The question is at which biaxial strain in the (0001) plane the volume per atom of Co2Cu4Pt (R3m) reaches 12.084 Å³, within 0.030 Å³. Calculations with MACE-MPA-0 in MACE 0.3.16 answer it. The calculations cover only the settings -3.6, -2.4, -1.2 and 0 %.

Starting at 0 %, the value is 12.472 Å³.
The next run uses -1.2 % and gives 12.269 Å³. This choice follows from the last result, which was too high, and from the fact that stretching a crystal usually gives it more volume.
A linear estimate from the last two runs puts the target near -2.3 %. The closest available setting is -2.4 %, which gives 12.065 Å³.
That is within the tolerance, so no further run is needed.